**Matching a wanted minimum direct gap among crystals that contain arsenic**

To find a minimum direct gap of 0.7 eV, within 0.1 eV, among 10 crystals that contain arsenic, we calculate the minimum direct gap of single candidates in turn, with HSE06 in VASP. Before these calculations, the structures were relaxed with a different method, PBEsol. The following table gives the mean atomic mass of all candidates, known before the search begins.

| candidate | structure | mean atomic mass (u) |
|---|---|---|
| AlGa2As3 | Imm2 | 65.2 |
| Ga2In3As2P3 | Imm2 | 72.7 |
| Al3Ga5Sb6As2 | Pm | 81.9 |
| AlAs | Pa-3 | 51.0 |
| LiAsSe2 | Cc | 60.0 |
| NaAs | P2_12_12_1 | 49.0 |
| BaNaCeAsO6 | F-43m | 47.1 |
| Al2Ga2AsP3 | P3m1 | 45.2 |
| Ga5InSbAs5 | P3m1 | 80.0 |
| Al5As3P2 | I-4m2 | 42.2 |

For crystals that contain arsenic, earlier results suggest that mean atomic mass and minimum direct gap mostly move in opposite directions. A candidate with a higher mean atomic mass is therefore likely to have a smaller minimum direct gap, and we choose accordingly.

1. Our first candidate, Al5As3P2, has a minimum direct gap of 2.3 eV.
2. The value lies above the target. Moving to a higher mean atomic mass, we calculate AlGa2As3, whose mean atomic mass is 65.2 u, and get 1.9 eV.
3. Too high, then, and so the next candidate should have a higher mean atomic mass. We take Al3Ga5Sb6As2 (81.9 u) and find 0.6 eV.

This value is within the tolerance, so this crystal is the one we wanted.